Screening crystals that contain chromium by transverse speed of sound

We are looking for a crystal among 9 crystals that contain chromium whose transverse speed of sound is 4.2 km/s, give or take 0.1 km/s. Each candidate is calculated separately with SevenNet-l3i5 in SevenNet.

We start from the mean nearest-neighbour distance of each candidate, which earlier calculations provide. The table shows the values.

```
candidate          mean nearest-neighbour distance (Å)
Ta2Nb2CrN5 (C2/m)                                 2.10
ZrHfCrN3 (P3m1)                                   2.17
CrFeB2 (I4_1md)                                   1.96
Ta7CrN8 (P-3m1)                                   2.22
Cr3FeCoMoB4 (Pm)                                  2.04
Cr3NiAs4 (P-3m1)                                  2.49
HfTiCr2N2 (Pm)                                    2.02
Cr2AlAs (P2_1)                                    2.43
HfCrSb2 (P-3m1)                                   2.77
```

We can use a trend from earlier results here. For crystals that contain chromium, those with a larger mean nearest-neighbour distance mostly have a lower transverse speed of sound.

The first candidate is HfTiCr2N2, and its transverse speed of sound comes out as 2.6 km/s. To bring the result up, we choose CrFeB2, whose mean nearest-neighbour distance of 1.96 Å is smaller. Its result is 4.2 km/s. With this result, the crystal we were after has been found.